## Selecting a candidate by density from crystals of space group F222

Using MACE 0.3.16 with MACE-MPA-0, 9 crystals of space group F222 are screened one at a time for a density of 7.169 g/cm³, within 0.100 g/cm³.

The mean atomic mass of every candidate is already known and is listed below.

| candidate | mean atomic mass (u) |
|---|---|
| TiNbSi4 | 42.2 |
| TiNbGe4 | 71.9 |
| HfMoSi4 | 64.5 |
| SnSiO4 | 35.1 |
| HfWSi4 | 79.1 |
| ZrMoSi4 | 49.9 |
| TiMoSi4 | 42.7 |
| TiNbAl4 | 41.5 |
| TiWSi4 | 57.3 |

As earlier results for crystals of space group F222 show, a higher mean atomic mass usually means a higher density. Candidates are chosen with this in mind.

Starting with TiNbGe4 gives a density of 7.346 g/cm³. With the result too high, the search moves to HfMoSi4, whose mean atomic mass is 64.5 u, a lower value. It yields 7.194 g/cm³. This is the crystal the search was looking for, so it ends here.